We want the minimum direct gap of KNaNb2O6 (R3m) to come to 2.88 eV, give or take 0.02 eV, and we look for the shear strain between [0001] and [1-100] that does this. Each run is an r2SCAN calculation in VASP. The structures used here had already been relaxed with another method, PBE. Our choice is restricted to 0, +1.2, +2.4 and +3.6 %, because these are the only settings at which a run can be done.

At +3.6 %, the starting point, the result is 2.61 eV. The first run used a setting at one end of the range, and its value came out too low. That leaves only settings on one side, so the next run uses +1.2 %, which gives 2.83 eV. We keep going the same way, to 0 %, and obtain 2.95 eV. Between 0 % and +1.2 % there is no further setting to try, and neither of them comes within the tolerance of the target, even though 2.88 eV lies between their results. The closer one is +1.2 %, giving 2.83 eV. Drawing a straight line between the two results, the target is reached at about +0.7 %.